At which share of Se replaced by Te does the density of states near the Fermi level of HfSn2Se5S (single layer) equal 0.21 states/eV per atom, within 0.01 states/eV per atom? The question is answered by PBEsol calculations in GPAW 26.7.0. Calculations can be carried out only at the following settings: 40, 60, 80 and 100 %.

The first run, at 100 %, gives 0.32 states/eV per atom. At the limit of the range the value obtained was higher than required. The search therefore moves inward to 60 %, for which the calculation gives 0.25 states/eV per atom. Drawing a straight line through the two latest results gives about 37 % for the target. The run is made at 40 %, the nearest available setting, and yields 0.21 states/eV per atom. This satisfies the tolerance. In total the search comprised three runs.